At which biaxial strain in the (001) plane does the band gap of K2SnBr6 (P4/mnc) come to 1.540 eV? The tolerance is 0.005 eV. Runs are done with PBE in VASP. Calculations can be done for -2.4, -1.2, 0, +1.2 and +2.4 % and for no other settings.

Starting point: 0 %. Result: 1.568 eV. The value lies above the target. A second run at +2.4 % should show the direction. It gives 1.525 eV. Drawing a straight line through the two latest runs points to about +1.6 %. So the next run is at +1.2 %, which gives 1.543 eV. The target was 1.540 eV. This result is within the tolerance. No further runs are needed.

All runs are listed below in the order they were made.

| strain (%) | band gap (eV) |
|---|---|
| 0 | 1.568 |
| 2.4 | 1.525 |
| 1.2 | 1.543 |